This page records a search among 10 crystals of two elements for an elastic constant C11 of 119.7 GPa (tolerance 10.0 GPa). Each candidate was calculated individually with PET-OMat-S as implemented in UPET.

Earlier calculations provide the volume per atom for every candidate, as given in the following table.

```
candidate    structure  volume per atom (Å³)
Pt2Bi3        P6_3/mmc                25.535
CuRh         CsCl type                13.095
TaW          CsCl type                17.080
Cu3Pd       Cu3Au type                12.767
RuW             P4/mmm                15.024
Be12Pt          I4/mmm                 8.428
Co3Rh             R-3m                11.904
CuI        zinc blende                27.843
InPb              R-3m                29.983
PtGe         CsCl type                16.302
```

Within crystals of two elements, the volume per atom and the elastic constant C11 have mostly moved in opposite directions in earlier results, those with a larger volume per atom having a lower elastic constant C11. The next candidate is chosen accordingly.

The value obtained for CuRh, the starting candidate, is 173.9 GPa.

The value lies above the target. PtGe, whose volume per atom is larger at 16.302 Å³, is therefore calculated next and gives 119.1 GPa.

This crystal meets the target within the tolerance and is the one sought.